## Finding the biaxial strain in the (010) plane that gives Fe2Co (Fmmm) the wanted density

This part looks for the biaxial strain in the (010) plane that gives Fe2Co (Fmmm) a density of 8.549 g/cm³, within 0.020 g/cm³. All runs use PBEsol in VASP. Calculations are only available at the following settings: -1.5, -0.75, 0, +0.75 and +1.5 %.

We start at 0 %, which gives 8.627 g/cm³.

The value so far is too high. Since stretching a crystal usually lowers its density, the next setting to try is +1.5 %, which gave 8.468 g/cm³.

From a straight line through the two latest points, the target should lie near +0.74 %. At +0.75 %, the nearest available setting, we get 8.547 g/cm³.

That is within the tolerance, so the search stops here.